## Selecting one of the crystals of space group R3 by its formation energy

Target: a formation energy of −0.64 eV/atom, within 0.10 eV/atom. Candidates: 16 crystals of space group R3. Each is calculated with LDA in VASP 6.6.1, one at a time.

The following table gives the mean nearest-neighbour distance of every candidate. The values come from earlier calculations.

```
candidate,mean nearest-neighbour distance (Å)
LuAl2GaO6,1.9137
AgAu3Sn4,2.8151
GaIn3O6,2.0298
Sc2TiGeO6,1.9839
Si11Sn,2.3553
Ag2BiAsO6,1.9705
Ag2BiSbO6,2.0744
LiTi2BiO6,1.9336
CoGeBi2O6,1.9995
Fe4Si3Ge,2.2699
Si7Sn,2.3684
Hf3Si3N8,1.7955
Lu2TiGeO6,1.9787
LiNb2AgO6,1.9656
YAl3O6,1.8921
LaScTiAlO6,1.9722
```

Among crystals of space group R3, earlier results link a larger mean nearest-neighbour distance to a higher formation energy in most cases. We use this to choose.

YAl3O6 is calculated first. The formation energy is −3.55 eV/atom. Too low. Next is Si7Sn, whose mean nearest-neighbour distance is larger at 2.3684 Å. The result is 0.16 eV/atom. Linear estimate: a mean nearest-neighbour distance of about 2.2657 Å. Nearest candidate left: Fe4Si3Ge, with 2.2699 Å. Result: −0.59 eV/atom. This meets the target of −0.64 eV/atom. The search ends here.